**Screening crystals of space group Imm2 for a target volume per atom**

This search covers 11 crystals of space group Imm2. The target volume per atom is 12.972 Å³, within 0.700 Å³. Candidates are calculated one after the other with MACE-MPA-0 in MACE.

For every candidate, the mean atomic mass is known in advance. It is listed below.

```
candidate    mean atomic mass (u)
Zn2Hg2PbS5                   89.9
CoNi2Si3Ge3                  53.2
LaLuAl2O6                    46.4
MgPb2SeS2                    97.0
Sc2GeTe2Se2                  82.2
Zn2BeO3                      31.3
FePt                        125.5
Al2CoPt2                    100.6
Ga3In2Sb5                   104.8
Zn2CdHg2S5                   80.5
ZrNb2V2N5                    44.9
```

The choice uses a trend seen before in crystals of space group Imm2. Crystals of this kind with a higher mean atomic mass mostly have a larger volume per atom. The search starts with Zn2BeO3. Result: 10.345 Å³. This is too low. The next choice is ZrNb2V2N5, whose mean atomic mass is higher, at 44.9 u. It gives 10.441 Å³. The result is too low. Next is a crystal with a higher mean atomic mass: CoNi2Si3Ge3, with 53.2 u. It gives 14.470 Å³. A straight line through the last two results puts the target at a mean atomic mass of about 50.1 u. Closest among those left is LaLuAl2O6 (46.4 u), which gives 10.681 Å³. Result: no match found. The target was 12.972 Å³. The search rule and the completed runs place the expected mean atomic mass between 46.4 u and 53.2 u. None of the remaining candidates falls in that interval. Closest value: 14.470 Å³, for CoNi2Si3Ge3.